Which of 11 films that contain barium has a minimum direct gap of 1.292 eV, within 0.100 eV? We calculate the minimum direct gap with PBEsol in VASP, one candidate at a time. Previous calculations provide the mean nearest-neighbour distance of all candidates, and the following table summarizes them.

| candidate | crystal structure | film | mean nearest-neighbour distance (Å) |
|---|---|---|---|
| BaSnO2(010) | P2_1/c | 16.4 Å | 2.22 |
| BaTiAg2Se4(001) | I222 | 8.4 Å | 2.55 |
| BaSrO2(11-20) | P-6m2 | 3.6 Å | 2.40 |
| Ba2ZnO3(001) | C2/c | 12.4 Å | 2.16 |
| BaMgC2O6(11-20) | R-3m | 10.1 Å | 1.50 |
| BaSrZr2O6(100) | I-42m | 11.6 Å | 2.14 |
| BaCdAsF(100) | P4/nmm | 8.8 Å | 2.60 |
| BaCdSbF(100) | P4/nmm | 4.6 Å | 2.65 |
| BaSn2PbS4(010) | C2/m | 6.3 Å | 2.66 |
| Ba2ZrS4(100) | I4/mmm | 7.4 Å | 2.66 |
| BaTeO3(001) | P2_1/m | 6.8 Å | 2.05 |

The choice of the next candidate follows a trend seen in earlier results for films that contain barium: a larger mean nearest-neighbour distance mostly comes with a smaller minimum direct gap.

The first candidate is BaSn2PbS4(010), and its minimum direct gap comes out as 0.652 eV.

Too low a value calls for a smaller mean nearest-neighbour distance. With 2.55 Å, BaTiAg2Se4(001) fits, and its calculation yields 1.212 eV.

This is the crystal the search looks for, and the search ends after two runs.